**Which of the crystals of space group Immm has the wanted Debye temperature**

Let's find which of 11 crystals of space group Immm reaches a Debye temperature of 327.6 K, within 8.0 K. The Debye temperature of each candidate comes from PBEsol in VASP, one at a time. For each candidate the mean atomic mass is already available, as listed below.

```
candidate  mean atomic mass (u)
GaIn2N3                      57
HfSiSn2O8                    48
Ba2PdO3                      72
Hf2AlSi2                     88
Rb6Te2Se                     94
Mg2NiO3                      26
Li2PtO2                      48
Mg5Se4S                      47
Ca2PdO3                      39
Ba2CuO3                      64
Sr2PdO3                      55
```

So for crystals of space group Immm, the earlier results suggest a rule: when the mean atomic mass is higher, the Debye temperature is mostly lower. We use that to pick candidates.

So we try Ca2PdO3 first, and the Debye temperature is 510.0 K.

The value is above the target, so we move to Ba2CuO3, with its higher mean atomic mass of 64 u. It gives 330.5 K.

This result falls within the tolerance, which makes this crystal the one being looked for.